For GeTe (sheet), I look for the share of Ge replaced by Sb at which the maximum gap near the Fermi level comes to 0.48 eV, within 0.03 eV, using PBE in VASP. I can run the calculations at 0, 5.56, 12.5 and 25 % and at no other settings.

Starting at 0 %, I get a value of 0.88 eV. The first run was made at an extreme of the available settings, and the value obtained was too high. Only the settings on one side therefore remain, and 5.56 % is taken next. It gives 0.69 eV.

The linear estimate from the last two runs puts the target at about 11.7 %. At 12.5 %, the closest setting I can use, the value is 0.47 eV. This meets the target 0.48 eV within the tolerance, so no further runs are needed.